We want a crystal with a change in volume per atom of −0.921 %, give or take 0.060 %, from a set of 9 sulfur-doped crystals. Each candidate gets its own rev-vdW-DF2 calculation in CP2K 2026.2. We have the distance to the site's neighbours for all candidates from earlier calculations. They are listed here.

```
candidate	crystal structure	defect	mean distance to neighbours (Å)
TiPtTe2Se2	Pm	S-doped, cell of 24 atoms	2.43
Se	P3_121	S-doped, cell of 27 atoms	2.30
Al3In2As5	Imm2	S-doped, cell of 30 atoms	2.58
RuBr3	P6_3/mcm	S-doped, cell of 24 atoms	2.23
In3P2N	P3m1	S-doped, cell of 24 atoms	2.70
CdGeAs2	I-42d	S-doped, cell of 32 atoms	2.59
Al2AsP	P-4m2	S-doped, cell of 32 atoms	2.46
WMoTe2Se2	P-6m2	S-doped, cell of 24 atoms	2.40
Hf2TeSe3	P3m1	S-doped, cell of 24 atoms	2.58
```

Earlier results for sulfur-doped crystals show that those with a larger distance to the site's neighbours mostly have a larger change in volume per atom. We use this to choose the next candidate.

Candidate one is S-doped Se, which gives −0.347 %. Since the result is too high, we turn to S-doped RuBr3, which has a smaller distance to the site's neighbours (2.23 Å). It gives −0.881 %. This is the one. No further candidates are needed.